Among crystals that contain lead, one crystal with the wanted volume per atom

The aim is to find, among 13 crystals that contain lead, one with a volume per atom of 30.628 Å³ within 0.900 Å³. Candidates are calculated one at a time with PBEsol in VASP. The mean atomic mass is already known for each candidate and is listed below.

| candidate | mean atomic mass (u) |
|---|---|
| SnPb3TeSe2S (Fmmm) | 132.24 |
| Ge2SnPb (R3m) | 117.79 |
| Co2PtPbO4 (P2/m) | 73.02 |
| HgPbSe (P4/nmm) | 162.25 |
| PbTiO3 (Imma) | 60.61 |
| Mg2PbTe2Se (Imm2) | 98.33 |
| PbSeO (P2_13) | 100.72 |
| Ag3Pb (Fm-3m) | 132.70 |
| SiSn4Pb3 (Cm) | 140.57 |
| Li2TiPbO4 (I-4m2) | 41.62 |
| BaZr2PbS6 (P4/mmm) | 71.93 |
| SrMnPb2 (P4/nmm) | 139.24 |
| PbBi5 (P-62m) | 208.68 |

Previous calculations on crystals that contain lead show a tendency for the volume per atom to be larger when the mean atomic mass is higher, and this informs the selection.

The search begins with Co2PtPbO4. Its volume per atom is calculated as 11.284 Å³. As the value is below the target, HgPbSe is tried next, having a higher mean atomic mass (162.25 u). It yields 27.462 Å³. The value lies below the target. The next candidate has a higher mean atomic mass: PbBi5, at 208.68 u, which gives 30.081 Å³. This matches the target of 30.628 Å³ within the tolerance, so the search is complete.